Determination of the biaxial strain in the (010) plane at which Ag2HgSiTeSe3 (Cm) attains a prescribed strain normal to the plane

For Ag2HgSiTeSe3 (Cm), the biaxial strain in the (010) plane is sought at which a strain normal to the plane of -1.777 % is obtained, with a tolerance of 0.200 %. All runs were carried out with r2SCAN in VASP 6.6.1. Runs can be carried out at -1.5, -0.75, +0.75 and +1.5 % and at no other settings.

The first calculation, at -1.5 %, gives 1.804 %.
The last value was found to be too high. This points to the side of +0.75 %, because a crystal that is stretched in a plane usually gets thinner across it, and a value of -0.847 % was obtained with that setting.
A straight line through the last two results reaches the target at about +1.54 %. The nearest available setting, +1.5 %, gives -1.687 %.
The result therefore agrees with the target of -1.777 % within the tolerance, so no further runs were made. In total, three runs were required.